# The biaxial strain in the (0001) plane at which SiC2 (P-3m1) reaches the wanted density

I looked for the biaxial strain in the (0001) plane at which SiC2 (P-3m1) has a density of 3.052 g/cm³, within 0.004 g/cm³. The runs used Tersoff in LAMMPS. Keep in mind that the settings are limited to -1, -0.5, 0, +0.5 and +1 %.

I began with a run at 0 %. It came out at 3.073 g/cm³. The value so far is too high. We know that stretching a crystal usually lowers its density. So I tried +0.5 % next. It gives 3.051 g/cm³. This lies within the tolerance of the target. The search took two runs. Between the runs, an interpolation puts exactly 3.052 g/cm³ near +0.477 %.